The question is which biaxial strain in the (0001) plane gives K6ZnSe4 (P6_3mc) an in-plane stress of -0.3 GPa, to within 0.1 GPa. I answered it with r2SCAN calculations in VASP. Runs are only available at -1.5, -0.75, +0.75 and +1.5 %.

Starting at -1.5 %: -0.6 GPa.

The value is too low, and since more stretching needs more tensile stress, the next run uses +0.75 %. It gives 0.3 GPa.

A linear estimate from the last two runs points to about -0.75 %, so I ran the nearest setting, -0.75 %: -0.3 GPa.

That meets the target of -0.3 GPa within the tolerance, so no further runs are needed.